Finding the share of Li replaced by Au that gives CsLi3S2 (P-3m1) the mean nearest-neighbour distance I want

The aim is to locate the share of Li replaced by Au for which the mean nearest-neighbour distance of CsLi3S2 (P-3m1) comes to 2.524 Å within 0.005 Å, using PET-OMat-S in UPET. Runs are only possible at 0, 33.3, 66.7 and 100 %, so the answer has to come from one of those settings.

A first calculation at 100 % comes out at 2.603 Å. The first run used the setting at the very end of the range, and its result was too high, so the search continued with the settings on the only side left, beginning with 66.7 %. It gave 2.554 Å.

Following a linear estimate based on the last two runs, the target lies near 46 %. The nearest available choice, 33.3 %, gives 2.526 Å. That falls within the tolerance, so no further runs are needed.